## Finding the biaxial strain in the (001) plane at which AlP (zinc blende) reaches a target mean nearest-neighbour distance

Find the biaxial strain in the (001) plane at which AlP (zinc blende) has a mean nearest-neighbour distance of 2.3913 Å, within 0.0009 Å. The runs use r2SCAN in GPAW. We may compute the crystal at 0, +0.75, +1.5 and +2.25 % and at no other setting.

The first run, at 0 %, gives 2.3733 Å.

With the value too low and given that stretching a crystal usually moves its atoms apart, the search moves to +0.75 %. Result: 2.3793 Å.

Drawing a straight line through the last two points puts the target near +2.25 %. We run the nearest setting, +2.25 %, and get 2.3915 Å.

This matches 2.3913 Å within the tolerance, which ends the search.